The search is for one of 8 films that contain selenium with an ionisation energy of 5.372 eV, give or take 0.040 eV. Each candidate is calculated in turn with PBEsol+D3(BJ) in VASP. The atomic positions and cell shapes come from an earlier relaxation with PBE.

Earlier calculations already give the band gap of each candidate, as listed below.

\begin{tabular}{lrrr}
\hline
candidate & crystal structure & film & band gap (eV) \\
\hline
Ca2TeSe(11-20) & R-3m & 8.7 Å & 1.807 \\
MgHg2Te2Se(100) & I-4m2 & 9.2 Å & 0.836 \\
Cd2SeS(11-20) & P3m1 & 6.4 Å & 1.813 \\
Hg5Te3Se2(11-20) & R3m & 9.2 Å & 0.628 \\
MgZnSe2(11-20) & P3m1 & 8.3 Å & 2.292 \\
Zn2SeS(10-10) & P6\_3mc & 10.3 Å & 1.517 \\
Mg6Te2SeS3(10-10) & P31m & 12.8 Å & 2.455 \\
Ga2SeS2(100) & Imm2 & 7.5 Å & 2.180 \\
\hline
\end{tabular}

The choice is guided by a pattern seen earlier in films that contain selenium. Those whose band gap is larger mostly have a higher ionisation energy.

First up is Hg5Te3Se2(11-20), and its ionisation energy is 5.164 eV. That falls short of the target, which points to a larger band gap. The choice is MgHg2Te2Se(100), with a band gap of 0.836 eV, and it comes out at 5.361 eV. That matches the target of 5.372 eV, so this crystal is the one the search was after.